**Selecting from films with (010) faces by electron affinity**

The question here is which of the 9 films with (010) faces comes to an electron affinity of 4.639 eV, to within 0.050 eV. Calculations are done one candidate at a time, with PBEsol in GPAW 26.7.0.

Earlier calculations give the following values of band gap for the candidates:

| candidate | crystal structure | film | band gap (eV) |
|---|---|---|---|
| HfTiO4(010) | Pc | 9.4 Å | 2.957 |
| BaTiAg2Se4(010) | I222 | 7.5 Å | 1.276 |
| Al5As4P(010) | Cm | 6.0 Å | 0.255 |
| ZrTiS4(010) | P2_1/m | 5.5 Å | 0.491 |
| Ge3Te2S(010) | Cm | 4.0 Å | 0.680 |
| Al2O3(010) | Pbcn | 7.2 Å | 2.417 |
| AlGaInAs3(010) | Imm2 | 4.1 Å | 1.352 |
| Cu2GeS3(010) | Cc | 11.2 Å | 0.455 |
| Bi2O3(010) | P2_1/c | 12.1 Å | 2.092 |

Earlier results for films with (010) faces show that those with a larger band gap mostly have a smaller electron affinity, and this guided the choice of candidates.

First candidate: Bi2O3(010), 2.981 eV. Too low. Moving to a smaller band gap, the search takes Al5As4P(010), at 0.255 eV, which returns 5.177 eV. Draw a straight line through the last two results. It reaches the target near a band gap of 0.705 eV. The closest remaining candidate is Ge3Te2S(010) (0.680 eV), and it gives 3.994 eV. On a linear estimate the target corresponds to a band gap of about 0.448 eV. Among those left, Cu2GeS3(010) lies closest with 0.455 eV. Its result is 4.616 eV. The result lies within the tolerance, which makes this the crystal being looked for.